Which of 12 crystals that contain selenium has a density of states near the Fermi level of 0.372 states/eV per atom, to within 0.020 states/eV per atom? We calculate the density of states near the Fermi level one candidate at a time with LDA in PySCF 2.15.1. Before these calculations, all structures had been relaxed with r2SCAN+D3(BJ).

The mean atomic mass is already known for every candidate and is listed below.

| candidate | mean atomic mass (u) |
|---|---|
| HfTeSe (P3m1) | 128 |
| TaMoSeS3 (P3m1) | 75 |
| NbSe2 (P6_3/mmc) | 84 |
| ZrSe2 (P6_3/mmc) | 83 |
| Hf2PtTe2Se4 (P3m1) | 125 |
| Hf2SnTe2Se4 (P3m1) | 116 |
| ZrHf2Te2Se4 (P3m1) | 113 |
| Ge3Se4S2 (P-3m1) | 66 |
| HfSnTe2Se2 (Pm) | 118 |
| CuSe (P4/nmm) | 71 |
| ReMoSe4 (P-6m2) | 100 |
| Sn2TeSe2S (Pm) | 93 |

The choice is guided by a trend seen in earlier results for crystals that contain selenium: a higher mean atomic mass mostly means a lower density of states near the Fermi level.

We start with CuSe, which gives 0.666 states/eV per atom.

Too high, so we pick a higher mean atomic mass. For ReMoSe4, with 100 u, we get 0.631 states/eV per atom.

This is too high, so we go to a crystal with a higher mean atomic mass: Hf2PtTe2Se4, whose mean atomic mass is 125 u. It gives 0.171 states/eV per atom.

A straight line through the last two results puts the target at a mean atomic mass of about 114 u. Of the crystals left, ZrHf2Te2Se4 comes nearest, at 113 u, and gives 0.201 states/eV per atom.

We did not find the crystal we were looking for. The results and the guiding rule narrow the mean atomic mass down to the range from 100 u to 113 u, yet no untried candidate on our list sits inside it. Of everything computed, ZrHf2Te2Se4's value of 0.201 states/eV per atom came closest.